Screening crystals that contain platinum for a target density

Among 13 crystals that contain platinum, the aim is a density of 18.7 g/cm³ (tolerance 0.4 g/cm³). Candidates are calculated one by one using PBEsol in the unnamed code.

The mean atomic mass of each candidate is already known and listed below.

| candidate | structure | mean atomic mass (u) |
|---|---|---|
| Co3Pt3Mo2 | Pmmm | 119.2 |
| BaPt4O8 | R-3m | 80.4 |
| InAuPtSn | P3m1 | 156.4 |
| Pt2Rh | I4/mmm | 164.4 |
| AlPt | R-3m | 111.0 |
| Ga3Pt2 | P-3m1 | 119.9 |
| AgPt | I4_1/amd | 151.5 |
| PtSb | NiAs type | 158.4 |
| Al5Ni2PtRu2 | P4/mmm | 65.0 |
| PtRh | P4/nmm | 149.0 |
| NiPt3 | C2/c | 161.0 |
| Ti4Ni3PtGe4 | P-43m | 71.1 |
| MnPt | P4/mmm | 125.0 |

The choice of the next candidate follows a trend seen in earlier results for crystals that contain platinum: a higher mean atomic mass mostly accompanies a higher density. Starting with MnPt, we obtain a density of 14.9 g/cm³. This is too low, so a crystal with a higher mean atomic mass follows: PtSb, with 158.4 u. It gives 12.8 g/cm³. PtSb departs from the rule of thumb, as its result lies further from the target. Factors beyond mean atomic mass play a role. Since the value lies below the target, we choose Pt2Rh, a crystal with a higher mean atomic mass (164.4 u). It returns 18.8 g/cm³. With the target of 18.7 g/cm³ met, this crystal is the one sought, found after three runs.